Find the biaxial strain in the (0001) plane that brings the band gap of Se (P3_221) to 0.536 eV within 0.020 eV. Calculations use LDA in FLEUR. All structures were first relaxed using PBE+D3(BJ). The runs are restricted to -2, -1, 0, +1 and +2 %, and no other settings are available.

We start at 0 % and obtain 0.376 eV. This is too low, and one run does not show which way to go, so a second run is made at -1 %. It gives 0.273 eV. A straight line through the two latest results meets the target near +1.6 %, so the next run is at +2 %: 0.539 eV. The result agrees with the target of 0.536 eV within the tolerance, so no further runs are needed.